Looking for the share of P replaced by As that puts the lattice parameter a of B2PN (P3m1) at 2.97 Å to within 0.01 Å, using PBE calculations in Quantum ESPRESSO. The available settings are limited to 0, 33.3, 66.7 and 100 %, and the answer must be sought among these.

Starting point 100 %, result 3.02 Å. Since the first run already used an extreme setting and its value was too high, the search can only move one way. 66.7 % is next and gives 2.97 Å. That matches 2.97 Å within the tolerance. Search finished.